Search over the biaxial strain in the (0001) plane for InBSbN (P3m1), target volume per atom 17.0 Å³, tolerance 0.1 Å³. Method PET-MAD-S 1.6, program UPET. Settings that can be run are limited to -1.2, 0, +1.2 and +2.4 %.

Starting at +1.2 %, the result is 17.7 Å³.

Current value: too high. Since stretching a crystal usually gives it more volume, the next setting is -1.2 %. Result: 17.0 Å³. Search complete after two runs: -1.2 %, with 17.0 Å³.